Finding the strain along [001] under uniaxial stress at which Sr2In2O5 (Ima2) has the desired volume per atom

At what strain along [001] under uniaxial stress does the volume per atom of Sr2In2O5 (Ima2) reach 16.09 Å³, within 0.01 Å³? This is determined by calculations with SevenNet-l3i5 in SevenNet 0.13.0. The runs are restricted to the settings -3, -2, -1 and 0 %. Intermediate values cannot be computed.

The first run, at 0 %, gives 16.17 Å³.

It is known that stretching a crystal usually gives it more volume. With the current value too high, this points to -2 % as the next setting, which gives 16.02 Å³.

From a straight line through the last two points, about -1.1 % is expected to meet the target. The nearest setting is -1 %, and it gives 16.09 Å³.

This value meets the tolerance, and no further runs are needed.

For reference, the runs are collected in the following table in the order carried out.

| strain (%) | volume per atom (Å³) |
|---|---|
| 0 | 16.17 |
| -2 | 16.02 |
| -1 | 16.09 |